A search over crystals of 5 elements for a chosen value of formation energy

We have 10 crystals of 5 elements and want one with a formation energy of -0.4124 eV/atom, allowing 0.0900 eV/atom. Calculations with PBE in the unnamed plane-wave code are made for one candidate at a time. Earlier calculations have already provided the mean nearest-neighbour distance for all candidates. They are collected in the following table.

```
candidate             mean nearest-neighbour distance (Å)
Mg3Zn3Al3GaO12 (Cm)                                1.9416
BaSrHfRuO6 (F-43m)                                 2.1877
NaLiMgMn3O8 (R3m)                                  1.9371
Na12CuAgHg2O8 (Amm2)                               2.2007
CsKPtBr3Cl3 (R3m)                                  2.6845
Mg4ZnHgSe2S4 (Cm)                                  2.4706
Al8Ni2CuAgPt4 (Imm2)                               2.5838
CsLaZrHfO6 (Cm)                                    2.2124
AlGa3SbAs2P (Cm)                                   2.4715
Ge3PbTe2SeS (Pm)                                   2.7225
```

A useful guide comes from earlier results for crystals of 5 elements. Those with a larger mean nearest-neighbour distance mostly have a higher formation energy, so we pick candidates with this in mind.

We begin with CsLaZrHfO6, for which the calculation gives -3.1353 eV/atom. Since we are below the target, we choose a crystal with a larger mean nearest-neighbour distance. Ge3PbTe2SeS, at 2.7225 Å, gives -0.2187 eV/atom. Joining the last two results by a straight line, we expect the target at a mean nearest-neighbour distance near 2.6886 Å. The closest remaining candidate is CsKPtBr3Cl3 (2.6845 Å), which gives -1.1986 eV/atom. With three runs completed, the search has found nothing, and it is worth seeing why it stops. The rule guiding the search, applied to the results so far, calls for a mean nearest-neighbour distance between 2.6845 Å and 2.7225 Å when aiming at -0.4124 eV/atom. No untried candidate falls between those values. The closest we came was -0.2187 eV/atom, for Ge3PbTe2SeS.